## Setting the electron affinity of InCdAgSe3 (Cm) through the thickness of a film with (010) faces

Using r2SCAN in the unnamed plane-wave code, I looked for the thickness of a film with (010) faces that brings the electron affinity of InCdAgSe3 (Cm) to 4.239 eV, to within 0.030 eV. I should say that runs are possible at 4.3, 6.4, 8.5 and 10.7 Å and at nothing in between.

At 4.3 Å, the first calculation gave 3.880 eV. Next comes 6.4 Å, with a result of 4.218 eV. The reason for this choice is that the first run, at an end of the available settings, gave a value that was too low, which leaves only one side open. With 4.218 eV at 6.4 Å, the target is met. In all, this took two runs.